Tuning the lattice parameter a of WSe2 (P6_3/mmc) through the share of Se replaced by S

To find the share of Se replaced by S at which WSe2 (P6_3/mmc) attains a lattice parameter a of 3.21 Å, within 0.01 Å, we performed a series of PET-OMat-S+D3(BJ) calculations with UPET. Since runs are possible only at 0, 12.5, 50, 87.5 and 100 %, the answer is restricted to these values.

At 12.5 %, the initial run gives 3.26 Å. Being too high, this result called for a second run to establish the direction of change. At 0 %, we obtain 3.28 Å. The straight line defined by the last two results crosses the target at approximately 44 %, so the next run was made at 50 %, the nearest available setting. It yields 3.21 Å. The calculation at 50 % gives 3.21 Å, which satisfies the target of 3.21 Å. In total, three runs were needed.

A complete record of the runs discussed above is given in the table that follows, in the order of their execution.

| share replaced (%) | a (Å) |
|---|---|
| 12.5 | 3.26 |
| 0 | 3.28 |
| 50 | 3.21 |